Our aim is to find the biaxial strain in the (0001) plane at which WMo3Te6Se2 (P3m1) has a band gap of 0.17 eV, within 0.03 eV. To this end we carry out a series of rev-vdW-DF2 calculations in VASP. We should keep in mind that runs are possible only at 0, +1.5, +3 and +4.5 %.

The search opens with a run at 0 %, which gives 0.58 eV.

The first run was made at one end of the range of settings, and its value came out too high. Only settings on one side of it are left to try, so we turn next to +1.5 %, which gives 0.39 eV.

A linear estimate from the last two runs places the target near +3.2 %. The nearest setting we can use is +3 %, and there the calculation gives 0.17 eV.

The result therefore lies close enough to the target of 0.17 eV, and we stop after three runs.